## Screening of crystals that contain bismuth for a target minimum direct gap

Sought: a crystal, out of 10 crystals that contain bismuth, whose minimum direct gap is within 0.040 eV of 0.443 eV. Method: rVV10. Program: Quantum ESPRESSO 7.5. One candidate per run. The mean nearest-neighbour distance of each candidate, known from earlier calculations, is listed below.

| candidate | structure | mean nearest-neighbour distance (Å) |
|---|---|---|
| GeBi2Se4 | R3m | 2.863 |
| GeBi4Te7 | P-3m1 | 3.123 |
| Ge2Bi2Te5 | P-3m1 | 3.079 |
| Bi2TeSe2 | R-3m | 3.004 |
| PbBi2Te4 | R-3m | 3.191 |
| YBi2ClO4 | P4/mmm | 2.418 |
| SnBiSbTe4 | R3m | 3.143 |
| SnBiSbS4 | R3m | 2.817 |
| Li3Bi | Fm-3m | 2.919 |
| LaBi2ClO4 | P4/mmm | 2.454 |

Among crystals that contain bismuth, a larger mean nearest-neighbour distance mostly goes with a smaller minimum direct gap, according to earlier results. The choice of the next candidate follows this trend.

The search begins with LaBi2ClO4, for which the calculated minimum direct gap is 1.363 eV. The value is above the target. The next candidate, Bi2TeSe2, has a larger mean nearest-neighbour distance (3.004 Å) and gives 0.443 eV. With a deviation from 0.443 eV inside the tolerance, this crystal is the one sought.